The target is an in-plane stress of -5.6 GPa ± 0.5 GPa for Ta2WS6 (Cm). The biaxial strain in the (001) plane is varied, and each setting is evaluated with PBE+D3(BJ) in VASP. Only the settings -2, -1, +1 and +2 % can be used for the runs.

An initial calculation at -1 % resulted in -2.8 GPa. As the result is too high and more stretching needs more tensile stress, the search was moved accordingly. With -2 %, -5.8 GPa was obtained. With this result inside the tolerance, the search was concluded after two runs. Interpolation between the runs indicates that exactly -5.6 GPa would be reached at about -1.93 %.